## Which of the crystals that contain selenium has the wanted mean nearest-neighbour distance

Target: a mean nearest-neighbour distance of 2.420 Å, within 0.010 Å, among 13 crystals that contain selenium. Candidates are computed in turn with PET-MAD-S 1.6+D3(BJ) in UPET.

Below, the mean atomic mass of each candidate, known in advance.

```
candidate           mean atomic mass (u)
GaInSe2 (R3m)                      85.62
Hg2TeSe (R3m)                     151.94
Mo4Se5S3 (P3m1)                    72.90
SnSe2 (Ibam)                       92.22
Cd2TeSe (R3m)                     107.85
CaCu2SiSeS3 (Cm)                   46.30
AlCd2AgSe4 (I-42m)                 84.44
WMoSeS3 (Pm)                       75.82
Zr3Se2S4 (P-1)                     62.21
Cd4Te3Se (P6_3mc)                 113.93
Bi4Te3Se2S (Pm)                   140.87
InBiSe3 (R3m)                     112.14
Mo2SeS3 (P3m1)                     61.18
```

Since a higher mean atomic mass has mostly meant a larger mean nearest-neighbour distance for crystals that contain selenium in earlier results, the next candidate is picked by its mean atomic mass.

1. CaCu2SiSeS3 comes first. Its mean nearest-neighbour distance is 2.257 Å.
2. Since the result falls short of the target, the next candidate is chosen with a higher mean atomic mass. This is WMoSeS3, with a mean atomic mass of 75.82 u, and its calculation yields 2.424 Å.

The result meets the target of 2.420 Å, which ends the search with this crystal.